# Which of the crystals that contain antimony has the wanted effective hole mass?

Task: which of 10 crystals that contain antimony has an effective hole mass of 3.0 mₑ, within 0.1 mₑ? We calculate the effective hole mass with PBEsol in SIESTA, one candidate at a time. Before these calculations, the structures were relaxed with a different method, r2SCAN. The table below shows the minimum direct gap for each candidate. These values come from earlier calculations.

| candidate | structure | minimum direct gap (eV) |
|---|---|---|
| Mg2BiSb3O12 | Cmm2 | 0.377 |
| Zn2Si2SbAsP2 | P1 | 0.816 |
| Al4Sb3As | R3m | 0.475 |
| Zn2Ge2SbAsP2 | P1 | 0.500 |
| ScSbO3 | R-3 | 2.881 |
| LaSc2SbO6 | R32 | 1.093 |
| Sc2NbSbO8 | Cm | 3.388 |
| BiSbO3 | R-3 | 2.350 |
| Mg2Sb3AsO12 | Cmm2 | 0.914 |
| TlSbO3 | R-3 | 1.071 |

Among crystals that contain antimony, the effective hole mass is mostly larger where the minimum direct gap is larger. This is known from earlier results. We choose candidates with it in mind.

1. The first candidate is Mg2Sb3AsO12. The calculation gives 1.8 mₑ.
2. The result is too low, so we go to a larger minimum direct gap. The next candidate is TlSbO3 (minimum direct gap 1.071 eV). We get 2.3 mₑ.
3. The result is too low. Next comes a crystal with a larger minimum direct gap. We take BiSbO3 (2.350 eV) and get 1.3 mₑ.
4. BiSbO3 gives a result further from the target. This contradicts the rule of thumb. Other things besides the minimum direct gap matter. We keep searching. As the value is too low, a candidate with a larger minimum direct gap is selected, namely Sc2NbSbO8, with 3.388 eV. Its result is 6.6 mₑ.
5. A linear estimate from the last two results gives a minimum direct gap of about 2.683 eV. Among the crystals left, ScSbO3 is nearest, at 2.881 eV. It gives 3.0 mₑ.

So this crystal is the one we wanted. We stop.